This section describes a search over 11 films with (001) faces. The target is an ionisation energy of 8.823 eV, with a tolerance of 0.100 eV, and each ionisation energy is computed with PBE0@PBE in GPAW, one candidate at a time. All structures used here were first relaxed with r2SCAN. The candidates and their band gap, as known from earlier calculations, are these:

| candidate | crystal structure | film | band gap (eV) |
|---|---|---|---|
| C(001) | Ia-3 | 6.7 Å, H-capped | 4.12 |
| AlGaInN3(001) | P2_1 | 9.8 Å | 3.48 |
| SnO2(001) | P4_2/mnm | 4.8 Å | 2.75 |
| BaCl2(001) | Pnma | 4.7 Å | 7.82 |
| MgGeO2(001) | Pnma | 10.1 Å | 3.29 |
| CsClO4(001) | F-43m | 12.1 Å | 8.07 |
| AgReO4(001) | I4_1/a | 11.6 Å | 4.49 |
| ZnSi2SnO6(001) | C2/c | 7.7 Å | 5.02 |
| NaCl(001) | rock salt | 8.4 Å | 7.12 |
| AgCl(001) | rock salt | 10.9 Å | 3.36 |
| SiGeO4(001) | P-42_1m | 11.2 Å | 3.71 |

Earlier results suggest a useful rule for films with (001) faces: those with a larger band gap mostly have a higher ionisation energy. The search followed this rule. First we calculate AgCl(001) and obtain 7.137 eV. The last result falls short, so we go to ZnSi2SnO6(001), where the band gap is larger (5.02 eV). The calculation gives 7.615 eV. The result is below the target. We therefore pick NaCl(001), whose band gap is larger at 7.12 eV, and obtain 8.124 eV. Too low, so we move to a larger band gap. The candidate CsClO4(001) has 8.07 eV and gives 8.746 eV. That matches the target of 8.823 eV, and the search stops after four runs.